The task: find, among 12 crystals that contain aluminium, a crystal whose bulk modulus is 45.60 GPa within 5.00 GPa. We run MACE-MPA-0 in MACE 0.3.16, one candidate at a time.

Here is the formation energy of each candidate, as found in earlier calculations.

| candidate | formation energy (eV/atom) |
|---|---|
| Al2GaIn3Sb6 (P31m) | -0.13 |
| TaAl2Rh (P4/mmm) | -0.46 |
| La3TiAl2O9 (Cmmm) | -3.43 |
| Sr3NbAlO7 (I4mm) | -3.02 |
| Al3CoNiRu (P4mm) | -0.65 |
| LuNb2AlO8 (Cm) | -3.06 |
| Y2ScAlO6 (Cm) | -3.41 |
| AlGaIn2P4 (P-42m) | -0.37 |
| Al3BP2N2 (P-4m2) | -0.79 |
| Al2Ga3InAs3N3 (P31m) | -0.37 |
| Al6Au5Pd (C2/m) | -0.39 |
| BaCaAl4Ga4 (Cmmm) | -0.36 |

In earlier results for crystals that contain aluminium, the bulk modulus was mostly lower where the formation energy was higher. This tells us which candidate to try next.

First up is La3TiAl2O9, which gives 196.29 GPa. Above the target, so a higher formation energy is next: Al2GaIn3Sb6 with -0.13 eV/atom. Result: 44.45 GPa. That matches the target 45.60 GPa within the tolerance, so this is the crystal we wanted.